### What pressure gives La2VRuO6 (P4/mmm) the mean nearest-neighbour distance we are after

The question was at which pressure the mean nearest-neighbour distance of La2VRuO6 (P4/mmm) reaches 2.0931 Å, to within 0.0020 Å. I've tried to answer it with PBE calculations in VASP. Bear in mind that the only settings available for runs are 0, 2.5, 5 and 7.5 GPa.

To begin with I did a run at 0 GPa and got 2.1061 Å. Because pressure usually brings the atoms closer together, a value that is too high tells you which side of the range to search. I therefore went to 2.5 GPa and got 2.0976 Å. The last step helped but fell short, so the next run went further, to 5 GPa. The result was 2.0900 Å. So the search ends without a match. The target, 2.0931 Å, falls between the results for the neighbouring settings 2.5 GPa and 5 GPa, and neither is within the tolerance. The closest result is 2.0900 Å, for 5 GPa. On a straight line between the two, the target would be met at about 4.0 GPa.

All the runs are set out below in chronological order.

\begin{tabular}{lr}
\hline
pressure (GPa) & mean nearest-neighbour distance (Å) \\
\hline
0 & 2.1061 \\
2.5 & 2.0976 \\
5 & 2.0900 \\
\hline
\end{tabular}